The question addressed by these HSE06 calculations in VASP is at which thickness of a film with (110) faces the electron affinity of AlN (zinc blende) equals 2.838 eV, within a tolerance of 0.020 eV. The calculations start from structures that had previously been relaxed with PBE. Runs can be performed at 4.7, 6.2, 7.8 and 9.3 Å, and at no settings in between.

We start at 9.3 Å, where the calculation yields 2.753 eV.

The opening run sat at one end of the available settings, and the value it produced was too low. The remaining candidates all lie on one side, so 6.2 Å comes next. Its result is 2.942 eV.

The runs at 6.2 Å and 9.3 Å lie on either side of the target, so 7.8 Å is calculated next. This gives 2.844 eV.

This meets the target of 2.838 eV: at 7.8 Å, the value is 2.844 eV, reached after three runs.